### Search over share of Ca replaced by Ge for a target density in CaSnO2 (P4mm)

The question for this part of the work was at what share of Ca replaced by Ge the density of CaSnO2 (P4mm) comes to 5.0 g/cm³, within 0.1 g/cm³. We answered it with PBEsol calculations in the unnamed code. The set of settings we were able to run comprises 0, 33.3, 66.7 and 100 % and nothing else.

The first run, at 33.3 %, gave 4.8 g/cm³. As the value fell short of the target and one point could not show the way, we added a run at 100 %, which returned 6.0 g/cm³. The results at 33.3 % and 100 % lie on either side of the target, so we continued at 66.7 %, between them, obtaining 5.4 g/cm³. The search ended without a setting that meets the tolerance. The target of 5.0 g/cm³ lies between the results for the neighbouring settings 33.3 % and 66.7 %, but neither comes close enough, and the nearer of the two is 33.3 % with 4.8 g/cm³. A straight line between the two results reaches the target at about 44 %.